# Finding the biaxial strain in the (001) plane that gives Ti8Al4CN3 (P2/m) a set volume per atom

At which biaxial strain in the (001) plane does Ti8Al4CN3 (P2/m) reach a volume per atom of 13.830 Å³, within 0.030 Å³? PBE calculations in GPAW answer this. The search is restricted to the settings 0, +1, +2 and +3 %.

A first run at +1 % yields 13.634 Å³.

So far the value is too low, and stretching a crystal usually gives it more volume. This points to +3 %, giving 14.001 Å³.

A straight line through the last two runs reaches the target near +2.1 %. The nearest available setting, +2 %, gives 13.818 Å³.

This lies within the tolerance. Done after three runs.